**Adjustment of pressure to set the bulk modulus of GeO2 (rutile)**

At what pressure does the bulk modulus of GeO2 (rutile) equal 289 GPa to within 3 GPa? This is determined by PBEsol calculations in VASP. Only the settings 0, 4, 8 and 12 GPa can be computed.

The search begins at 8 GPa, where the value obtained is 273 GPa. Since the result lies below the target and one run fixes no direction, a further run is made at 12 GPa. It yields 291 GPa. With this result the target of 289 GPa is reached within the tolerance, and the search stops.